For MgCd2S3 (P6_3mc) I look for the pressure that brings the lattice parameter c to 19.54 Å within 0.02 Å. The runs are LDA calculations done in CP2K. For this question I am restricted to runs at 0, 1.5, 3, 4.5 and 6 GPa.

A first calculation at 0 GPa yields 19.80 Å. So far the result is too high. It is known that pressure usually shortens the lattice parameters. This points me to 1.5 GPa, and that run gives 19.66 Å. Drawing a straight line through the two latest results, I expect the target at roughly 2.8 GPa. The nearest setting I can use is 3 GPa. It gives 19.53 Å. With this value inside the tolerance, the search is complete after three runs.